Reaching a chosen minimum direct gap in ZrTi2Pb3O9 (P4mm) by adjusting biaxial strain in the (001) plane

For ZrTi2Pb3O9 (P4mm), we search for the biaxial strain in the (001) plane that yields a minimum direct gap of 2.18 eV, allowing a deviation of 0.02 eV. Each trial is a calculation with PBEsol in VASP. The settings available for the runs are limited to -1, 0, +1 and +2 %.

The first run, at 0 %, gives 2.00 eV. This is too low, and a single run does not tell us which way to move, so a second run is made at −1 %. It gives 2.17 eV. That is within the tolerance around the target of 2.18 eV, which brings the search to an end.